Selecting one of the crystals of four elements by its mean nearest-neighbour distance

We search 12 crystals of four elements for a mean nearest-neighbour distance of 2.4111 Å, within 0.0400 Å. Each candidate is calculated in turn with PBE in VASP.

For each candidate, the mean atomic mass is known in advance. The values are:

```
candidate             mean atomic mass (u)
GaInBAs3 (P3m1)                       70.0
TiTa2WSi4 (Pmm2)                      88.2
Li2CdSiSe4 (I-4)                      58.8
NdBi2BrO4 (P4/mmm)                    88.3
LaNbGe2O6 (Amm2)                      47.3
LiAlSi2N4 (I-4)                       18.3
Ta4Al3Co8Ag (I4/mmm)                  86.5
Mn3Co4WP4 (Pm)                        59.0
LaTiTaO6 (Pna2_1)                     51.5
NaTiSi2O6 (C2/c)                      22.3
GaInBiI (P6_3mc)                     130.1
Cs2ZrI2F4 (P4/mmm)                    76.3
```

For crystals of four elements, a higher mean atomic mass mostly goes with a larger mean nearest-neighbour distance. The choice of candidate follows this. A first calculation on LaTiTaO6 gives 1.9856 Å. The value is below the target, so we pick a higher mean atomic mass. TiTa2WSi4 has 88.2 u and gives 2.6267 Å. From a straight line through the last two points, the target lies near a mean atomic mass of 75.9 u. We take Cs2ZrI2F4, at 76.3 u, and get 2.6999 Å. This goes against the rule of thumb: Cs2ZrI2F4 moved the value away from the target. So the mean atomic mass alone does not decide it. We continue. To bring the value down, a crystal with a lower mean atomic mass is chosen. This is Li2CdSiSe4 (58.8 u), which gives 2.4221 Å. This meets the target of 2.4111 Å. The search ends here.